There are 14 crystals of space group Cm to choose from. The aim is a density of 8.675 g/cm³, within 0.400 g/cm³. Candidates are calculated one after the other with PBE in CP2K 2026.2. The mean atomic mass requires no new calculation. The table shows it for every candidate.

| candidate | mean atomic mass (u) |
|---|---|
| Al4SbAs2P | 51 |
| AlGa2InSb2As2 | 84 |
| TaNb2VC2 | 74 |
| Hf2CN | 96 |
| GePb6C5 | 115 |
| In4SbAs3 | 101 |
| TiTa5C2N4 | 86 |
| Al2Ga2AsP3 | 45 |
| Si11Pb | 43 |
| Zr2Hf4P5C | 89 |
| Hf3VO8 | 60 |
| AlGaInSb2As | 88 |
| CdSiO3 | 38 |
| Ta2As3P | 103 |

Earlier results for crystals of space group Cm show a pattern. Those with a higher mean atomic mass mostly have a higher density. This guides the choice of candidates.

The first candidate is Al4SbAs2P. Its density comes out as 3.483 g/cm³. Too low. We move to a higher mean atomic mass and select Zr2Hf4P5C, with 89 u. There the value is 8.532 g/cm³. With this result the target is met. The search ends here.